Wanted is the pressure at which the density of HfSiO4 (I4_1md) comes to 7.79 g/cm³, give or take 0.03 g/cm³. The answer comes from calculations with PET-OMAD-S+D3(BJ) in UPET 0.3.1. Results can be obtained at 0, 5, 10, 15 and 20 GPa only.

The first run is at 0 GPa and gives 7.50 g/cm³. So far the value is too low. It is known that pressure raises the density. This points to 5 GPa as the next setting. The result is 7.66 g/cm³. The linear estimate from the last two runs is about 9.1 GPa. The next run uses the nearest available setting, 10 GPa, and gives 7.80 g/cm³. This lies within the tolerance. The search ends after three runs.